**Finding the biaxial strain in the (110) plane that gives Sn (I4/mmm) a chosen volume per atom**

We want to know at which biaxial strain in the (110) plane the volume per atom of Sn (I4/mmm) comes to 26.97 Å³, allowing a deviation of 0.01 Å³. Calculations with r2SCAN in VASP 6.6.1 give the answer. The runs can only be made at the following settings: -2.4, -1.2, 0, +1.2 and +2.4 %.

The search begins with a run at 0 %, which gives 27.28 Å³.

At this point the value is too high. It is known that stretching a crystal usually gives it more volume, so the search moves to −2.4 %. The result there is 26.97 Å³.

With this result close enough to 26.97 Å³, the search ends after two runs.